### Isotropic strain and the pressure of W (bcc)

The isotropic strain is varied until the calculated pressure of W (bcc) comes within 1 GPa of -24 GPa. All runs use r2SCAN in the unnamed code. Runs are restricted to the settings +0.5, +1, +1.5, +2, +2.5 and +3 %.

A first calculation at +1.5 % gives a value of -13 GPa. At this stage the result was too high. It is known that compressing the lattice raises the pressure. Accordingly, the search moved to +3 %, where the calculated value was -24 GPa. This result lies within the tolerance, and the search ended.